Which thickness of a film with (010) faces gives ZrNb2 (Fmmm) the wanted work function

At which thickness of a film with (010) faces does the work function of ZrNb2 (Fmmm) reach 3.704 eV, within 0.005 eV? We answer this with revPBE calculations in SIESTA. Before these calculations, all structures were relaxed with a different method, PBE. The available runs cover 4.9, 9.9, 14.8 and 19.7 Å and no other settings.

The search begins at 14.8 Å, which gives 3.717 eV.
The first value is too high, and one point gives no direction. The run at 9.9 Å returns 3.718 eV.
Wrong direction: the next run goes to 19.7 Å, on the opposite side, and yields 3.705 eV.
The result is close enough to 3.704 eV, and no further runs are needed.